## Dependence of the minimum direct gap of Na3TaNb2O9 (P-3m1) on biaxial strain in the (0001) plane

This section finds the biaxial strain in the (0001) plane giving Na3TaNb2O9 (P-3m1) a minimum direct gap of 1.934 eV, within 0.007 eV, using PBE calculations in VASP 6.6.1. No runs are provided outside the set 0, +1, +2 and +3 %.

The search starts at 0 %, which gives 2.021 eV. The search started at an end of the setting range. That run gave a value above the target, so the remaining candidates all lie on one side of it. +1 % is next and gives 1.983 eV.

The last two runs, joined by a straight line, give an estimate of +2.3 %. At +2 %, the nearest setting available, the result is 1.934 eV. This is within the tolerance, and the search ends.